To identify which of 8 crystals of space group Pbcm has a band gap of 3.279 eV within 0.100 eV, we calculate the candidates one at a time with r2SCAN in the unnamed plane-wave code.

The table below lists the mean nearest-neighbour distance of each candidate from earlier calculations.

| candidate | mean nearest-neighbour distance (Å) |
|---|---|
| TaNbN2 | 2.20 |
| Lu3Si5N9O | 1.80 |
| KCSN | 1.74 |
| Y3Si5N9O | 1.81 |
| VTlO3 | 1.91 |
| Al3Si5N9O | 1.72 |
| ZnSiO3 | 1.68 |
| TlBiO3 | 2.11 |

Among crystals of space group Pbcm, a larger mean nearest-neighbour distance mostly goes with a smaller band gap in earlier results. We use this trend to choose the next candidate. The search begins with Y3Si5N9O, which yields 2.980 eV. To bring the value up, we select Lu3Si5N9O, whose mean nearest-neighbour distance of 1.80 Å is smaller, and obtain 3.243 eV. This crystal therefore matches the target of 3.279 eV, and the search stops after two runs.